For Pt3TeSe3S2 (single layer), we search for the biaxial strain in its plane that gives a film height of 2.90 Å within 0.01 Å. The calculations use MACE-MPA-0 in MACE 0.3.16. Only the settings -2, -1, 0, +1 and +2 % are open to calculation.

A first calculation at 0 % gives 2.85 Å. This lies below the target, and a single run does not show which way to go, so we make a second run at +2 %, which gives 2.75 Å. From a linear estimate through the last two runs, the target lies at about -1.0 %. The closest setting we can use is -1 %, which gives 2.91 Å. The result meets the target within the tolerance, and the search stops after three runs.